This search looks for a band gap of 0.47 eV, within 0.06 eV, among 9 crystals of space group I-4m2. Each candidate is calculated in turn with PBEsol in VASP. For guidance, the known mean atomic mass of each candidate appears below.

| candidate | mean atomic mass (u) |
|---|---|
| KMnCoAs2 | 61 |
| YGa2InN4 | 50 |
| GeBi2Te2Se2 | 129 |
| Zn3TeSe2 | 80 |
| Mg4PNCl2 | 27 |
| MgScTe2I | 90 |
| Ga3B2N5 | 30 |
| BaNbMnAs2 | 87 |
| MgZn4O5 | 37 |

Previous results on crystals of space group I-4m2 indicate that the band gap is mostly smaller where the mean atomic mass is higher. The search relies on this trend. Our first candidate, MgZn4O5, yields 0.99 eV. Since the value is above the target, we try KMnCoAs2, with a higher mean atomic mass of 61 u. This gives 0.00 eV. We draw a straight line through the last two results. It places the target near a mean atomic mass of 50 u. The nearest remaining candidate, YGa2InN4 at 50 u, gives 0.28 eV. A total of three runs did not yield the wanted crystal. The search rule, together with these results, points to a mean atomic mass between 37 u and 50 u. None of the untried candidates has a mean atomic mass within these bounds. The result closest to the target was that of YGa2InN4, at 0.28 eV.